Finding the pressure at which ZnCdSe2 (P3m1) reaches a target volume per atom

Calculations with PET-MAD-S 1.6 in UPET 0.3.1 are used to determine the pressure at which the volume per atom of ZnCdSe2 (P3m1) equals 24.881 Å³, within a tolerance of 0.100 Å³. Only the settings 0, 2, 4 and 6 GPa can be used in the calculations.

The first run, at 4 GPa, gives 24.063 Å³.

It is known that pressure lowers the volume per atom. With the present value too low, the search therefore continues with 2 GPa, and the result is 24.813 Å³. This meets the target: at 2 GPa, the value is 24.813 Å³.